Using PET-OMat-S in UPET, we seek the strain along [0001] under uniaxial stress for which the volume per atom of ScGaO3 (R3c) comes to 10.943 Å³, allowing a tolerance of 0.009 Å³. Only the settings -3, -2, -1 and 0 % were available for the calculations, and any answer must be drawn from them.

Starting at 0 %, the calculation returns 11.006 Å³. The value so far was too high. Because stretching a crystal usually gives it more volume, the next run used -2 %, which gave 10.885 Å³.

Drawing a straight line through the last two results places the target near -1.0 %. The run at -1 %, the nearest possible setting, gives 10.946 Å³. This lies within the tolerance, so the search ends here.